Which of the point defects in crystals that contain tin has the gap between filled and empty levels we want

Which of 10 point defects in crystals that contain tin has a gap between filled and empty levels of 2.186 eV, to within 0.090 eV? To find out, the gap between filled and empty levels is calculated for one candidate at a time with HSE06 in VASP.

The distance to the site's neighbours of every candidate is known from earlier calculations and is listed here.

| candidate | crystal structure | defect | mean distance to neighbours (Å) |
|---|---|---|---|
| ZnSnSb2 | I-42d | Ge-doped, cell of 40 atoms | 2.6746 |
| Si2SnN4 | Cc | C-doped, cell of 28 atoms | 1.8424 |
| SiSn | P-3m1 | 6.25% P | 2.6261 |
| SnS | Pnma | Na-doped, cell of 32 atoms | 2.7998 |
| SiSn6O8 | F-43m | 16.7% Ge | 1.8670 |
| ZnCdSn2As4 | I-4 | Al-doped, cell of 40 atoms | 2.4918 |
| Sn4Se7S | – | Sb-doped, sheet, cell of 36 atoms | 2.9165 |
| BaSnO3 | cubic perovskite | 16.7% S | 2.4578 |
| SnO2 | P4_2/mnm | Ge-doped, cell of 24 atoms | 2.2955 |
| ZnSnP2 | I-42d | 25% Br | 2.8906 |

The choice is guided by what earlier results show for point defects in crystals that contain tin: those with a larger distance to the site's neighbours mostly have a smaller gap between filled and empty levels.

The first candidate is Ge-doped ZnSnSb2, with a gap between filled and empty levels of 0.568 eV. Too low, so we turn to a smaller distance to the site's neighbours, choosing SiSn6O8 with 16.7% Ge (1.8670 Å), which gives 2.377 eV. The last result is too high. Going to a larger distance to the site's neighbours means Ge-doped SnO2, with 2.2955 Å, and its result is 0.722 eV. So the search stops short. Taken together with the rule that has guided it, the results so far place the wanted distance to the site's neighbours between 1.8670 Å and 2.2955 Å, and not one of the candidates left to try lies there. Of everything calculated, SiSn6O8 with 16.7% Ge came nearest, with 2.377 eV.